Finding the number of layers that gives PtSeS (P-3m1) the wanted band gap

At what number of layers does the band gap of PtSeS (P-3m1) come to 1.46 eV, within 0.08 eV? This is settled by calculations with GPAW 26.7.0 using PBE+D3(BJ). It should be kept in mind that the available settings are limited to 1, 2, 3 and 4 layers.

At 4 layers, the initial calculation yields 0.00 eV. A value that is too low at the very end of the range leaves only the settings on one side to be tried, and the search accordingly moved to 2 layers, where the result was 0.37 eV. Continuing in the same direction, the next run at 1 layer returns 1.51 eV. This value is within the tolerance of the target, so no further runs were needed, and the search was complete after three runs.